Crystals that contain gallium: finding a crystal by its minimum direct gap

Which of these 11 crystals that contain gallium reaches a minimum direct gap of 3.369 eV? A miss of up to 0.100 eV is allowed. We compute the minimum direct gap of one candidate after another, using rSCAN in GPAW. Before these calculations, each crystal structure had been relaxed with PBE. The mean atomic mass of each candidate is known in advance. Here it is.

| candidate | mean atomic mass (u) |
|---|---|
| LuGaO3 (P6_3/mmc) | 58.5 |
| GaIn3O6 (R3) | 51.0 |
| GaInTe2 (I222) | 109.9 |
| GaInP2 (P3m1) | 61.6 |
| GaAlN2 (P3m1) | 31.2 |
| AlGaSbP (I2_12_12_1) | 62.4 |
| GaCuSe2 (I-42d) | 72.8 |
| Ga2CoO4 (spinel) | 37.5 |
| GaInCu2Te4 (I-4) | 102.8 |
| AlGa2P3 (Cmc2_1) | 43.2 |
| GaTlTeSe (C2) | 120.2 |

For crystals that contain gallium, earlier results link mean atomic mass and minimum direct gap. Where the mean atomic mass is higher, the minimum direct gap is mostly smaller. That steers the search.

1. We begin with AlGa2P3. It gives 2.030 eV.
2. The result is below the target. We move to GaAlN2, with a lower mean atomic mass of 31.2 u. Its result is 3.318 eV.

That is the crystal we wanted. It took two runs.